Among 12 crystals of space group Pm-3m, one with a maximum zone-centre phonon frequency without LO shift of 403.00 cm⁻¹ to within 10.00 cm⁻¹ is sought. Each candidate in turn is calculated with PET-OMAD-S in UPET.

For each candidate the bulk modulus is already known from earlier work of this kind and appears in the table that follows.

| candidate | bulk modulus (GPa) |
|---|---|
| Y3InC | 78.74 |
| NbV3C4 | 298.13 |
| MgNi3B | 156.01 |
| Sc3SnB | 84.05 |
| Mg3ZnO4 | 172.73 |
| Sc3TiN4 | 234.10 |
| Ti4C3N | 262.43 |
| Ta4C3N | 309.09 |
| Y3TlC | 78.11 |
| Sc3ZrN4 | 206.69 |
| Sc3HfN4 | 205.62 |
| Zn3GaN | 97.83 |

Previous results for crystals of space group Pm-3m show bulk modulus and maximum zone-centre phonon frequency without LO shift rising mostly together, those with a higher bulk modulus having a higher maximum zone-centre phonon frequency without LO shift. This guides the selection. For Ti4C3N, the first candidate, the calculated maximum zone-centre phonon frequency without LO shift is 610.94 cm⁻¹. The value exceeds the target, so the search moves to a lower bulk modulus, taking MgNi3B (156.01 GPa). Its result is 653.74 cm⁻¹. Against the rule of thumb, MgNi3B moved the value away from the target. The bulk modulus alone does not decide the result, and the search continues. To bring the value down, a crystal with a lower bulk modulus is needed. Y3TlC, with 78.11 GPa, gives 327.61 cm⁻¹. The last two results, joined by a straight line, point to a bulk modulus of about 96.12 GPa. The next candidate is Zn3GaN, whose bulk modulus of 97.83 GPa comes closest, and it gives 397.33 cm⁻¹. The value matches 403.00 cm⁻¹ within the tolerance, so this is the crystal sought.